At which biaxial strain in the (001) plane does GaIn3Sb2As2 (P-4m2) reach a mean nearest-neighbour distance of 2.7143 Å, within 0.0010 Å? We answer this with PBE calculations in VASP 6.6.1. The available settings are -0.75, 0, +0.75 and +1.5 %, and runs are limited to these.

First, at 0 %: 2.6998 Å. So far the result is too low. Given that stretching a crystal usually moves its atoms apart, +1.5 % is the natural next step, and it gives 2.7142 Å. This lies within the tolerance of the target, so the search ends after two runs.